This section follows a search for the biaxial strain in the (0001) plane that brings the band gap of BN (P6_3/mmc) to 3.35 eV, with a tolerance of 0.01 eV, based on non-SCC DFTB+LJ runs in DFTB+. The calculations start from structures that had already been relaxed with rev-vdW-DF2. Runs are available at -2.4, -1.2, 0, +1.2 and +2.4 % and at no other settings, which means the setting in question can only be one of these.

The first run, at 0 %, gives 3.40 eV. As the result is too high and the direction of change is not yet known, the next run is placed at +1.2 %, which yields 3.37 eV. From a straight line through the last two runs, the target should be reached at about +2.0 %. The next run is therefore made at +2.4 %, the nearest setting available, and gives 3.35 eV. This lies within the tolerance, so the search ends here after three runs.

The table below lists every run described above, in the order in which it was carried out.

```
strain (%)  band gap (eV)
0                    3.40
1.2                  3.37
2.4                  3.35
```